This search looks among 9 crystals that contain nitrogen for a Fermi velocity of 3.329 ×10⁵ m/s within 0.100 ×10⁵ m/s. Each candidate is calculated in turn with LDA in Quantum ESPRESSO 7.5. All structures come from an earlier relaxation with PBE+D3(BJ). Below, each candidate is listed with its known mean atomic mass.

```
candidate	structure	mean atomic mass (u)
In2PN	P-6m2	68.7
ZnSiN2	P-6m2	30.4
HfPbPN	R3m	107.7
HgSnN2	P-6m2	86.8
AlPN2	P-6m2	21.5
HgSiN2	P-6m2	64.2
BePbN2	P-6m2	61.1
B2SbN	Cmm2	39.3
ZnGeN2	P-6m2	41.5
```

Guiding the choice is a rule from earlier results for crystals that contain nitrogen: as mean atomic mass rises, Fermi velocity mostly falls. The first candidate is ZnSiN2, with a Fermi velocity of 5.168 ×10⁵ m/s. Since the result is above the target, HgSiN2 is chosen next for its higher mean atomic mass of 64.2 u. Its result is 4.110 ×10⁵ m/s. Next, HgSnN2 is chosen, since its mean atomic mass of 86.8 u lies nearest to the 89.2 u given by a straight line through the last two results. It gives 3.292 ×10⁵ m/s. The search is complete after three runs, since this crystal meets the target.